Among 10 crystals that contain silicon, we look for one whose minimum direct gap equals 1.08 eV, within 0.10 eV, calculating one candidate after another with HSE06@PBE in GPAW. A relaxation with PBE precedes these calculations and supplies the crystal structures.

Below, each candidate appears with its known mean atomic mass.

```
candidate            mean atomic mass (u)
SiC (P-6m2)                          20.0
BeCdSi2P4 (I-4)                      37.7
SiGe (Pmc2_1)                        50.4
SiGeSn2O8 (Imm2)                     38.8
Cd4SiGeSn2O12 (R-3)                  49.0
In4SiGe3O14 (R-3m)                   42.2
SiSnCO6 (P2)                         28.3
Si2SnPbO8 (Pmmm)                     42.5
SiGe3 (P-4m2)                        61.5
Si3SnC4 (P3m1)                       31.4
```

The search draws on earlier results for crystals that contain silicon, which show that a higher mean atomic mass mostly comes with a smaller minimum direct gap.

The first candidate is In4SiGe3O14, with a minimum direct gap of 2.76 eV. This is too high, so the next candidate has a higher mean atomic mass: SiGe3, at 61.5 u. It gives 1.11 eV. This meets the target of 1.08 eV, and the search stops after two runs.